Which of 12 crystals that contain carbon has a volume per atom of 10.37 Å³, within 0.40 Å³? We calculate the volume per atom with LDA in VASP, one candidate at a time. Already known for each candidate is the mean atomic mass, listed here:

```
candidate     structure  mean atomic mass (u)
Sr2C       antifluorite                  62.4
SrC2               R-3m                  37.2
Lu3PbC            Pm-3m                 148.8
LiC                Immm                   9.5
CdC2             I4/mmm                  45.5
Ti2HC              R-3m                  27.2
Ta2CN            P4/mmm                  97.0
Al2Mo3C          P4_132                  59.0
Ti2GeC         P6_3/mmc                  45.1
Ti2CS          P6_3/mmc                  35.0
Ti3AlC2        P6_3/mmc                  32.4
CO2                Cmce                  14.7
```

The choice follows a trend seen in earlier results for crystals that contain carbon. Those with a higher mean atomic mass mostly have a larger volume per atom.

The first calculation treats CdC2 and yields 14.83 Å³. That is too high, so the next candidate has a lower mean atomic mass: LiC, at 9.5 u. It gives 10.72 Å³. The value falls within the tolerance, which makes this the crystal the search looks for.